At which biaxial strain in the (010) plane does the density of CaZn3O4 (Amm2) reach 4.769 g/cm³, within 0.006 g/cm³? Calculations with LDA in SIESTA can answer this. Runs were possible at a fixed set of settings only. These were -2, -1, 0 and +1 %.

At 0 %, the calculation gives 4.808 g/cm³.

It is known that stretching a crystal usually lowers its density. With the value too high, the search turns to +1 %. The result there is 4.773 g/cm³.

That meets the target of 4.769 g/cm³, so the search is over.